# Which pressure gives IrRu6 (P-3m1) the wanted lattice parameter a

For IrRu6 (P-3m1), we vary the pressure and calculate the lattice parameter a with GFN1-xTB in tblite 0.8.0 until it meets 2.733 Å, within 0.001 Å. The available runs cover 0, 1.5, 3 and 6 GPa and no other settings.

The first run, at 0 GPa, gives 2.739 Å.

Because pressure usually shortens the lattice parameters, a result that is too high points to 3 GPa as the next setting. That run gives 2.726 Å.

From a linear estimate on the last two points, the target lies at about 1.4 GPa. The run at the nearest setting, 1.5 GPa, gives 2.732 Å.

That is within the tolerance, which ends the search after three runs.